**Biaxial strain in the (0001) plane and the density of Si (P6_3/mmc)**

The task is to find the biaxial strain in the (0001) plane at which the density of Si (P6_3/mmc) reaches 2.346 g/cm³, within 0.004 g/cm³. revPBE calculations in ABINIT 10.8.3 provide the answer. We can run calculations only at -2.25, -1.5, -0.75 and 0 %.

The first run, at -1.5 %, gives 2.315 g/cm³.

The current result is too low, and stretching a crystal usually lowers its density. The search therefore tries -2.25 % next and obtains 2.344 g/cm³. This lies within the tolerance around the target of 2.346 g/cm³, so the search stops after two runs.